For CaS (rock salt), the share of S replaced by O is varied until the Debye temperature is within 6.0 K of 477.2 K. The runs use PBEsol in Quantum ESPRESSO 7.5. The available settings are limited to 0, 25, 50, 75 and 100 %.

The initial run is at 75 %. It gives 589.3 K. A second run at 100 % is needed to establish the direction, since the first value is too high. It gives 667.4 K. The last two runs define a straight line that meets the target at about 39 %. Running at the nearest available setting, 50 %, gives 534.8 K. A straight line through the last two runs reaches the target at about 28 %. The nearest available setting is 25 %, which gives 494.7 K. The change was in the right direction but too small. A run further on, at 0 %, gives 463.8 K. The results for 0 % and 25 % enclose 477.2 K, yet both fall outside the tolerance, and these two settings are neighbours. The best available result is therefore 463.8 K, from 0 %. On a straight line between the two, the target is reached at about 11 %.